### Finding the biaxial strain in the (11-20) plane at which GeTe (R3m) reaches a target minimum direct gap

This search varies the biaxial strain in the (11-20) plane for GeTe (R3m) until its minimum direct gap comes within 0.007 eV of 0.533 eV. Each run uses revPBE+SOC in GPAW. These calculations use structures relaxed earlier with PBEsol. Runs are possible only at -0.8, 0, +0.8 and +1.6 %.

At 0 %, the first result is 0.469 eV. The value is too low. To learn which way it moves, we run at +1.6 % as well and obtain 0.545 eV. The runs at 0 % and +1.6 % enclose the target. Between them lies +0.8 %, which gives 0.510 eV. The target, 0.533 eV, falls between two neighbouring settings, +0.8 % and +1.6 %. Neither result lies within the tolerance, so no setting fits. +1.6 % comes nearest with 0.545 eV. By linear interpolation, the target corresponds to about +1.33 %.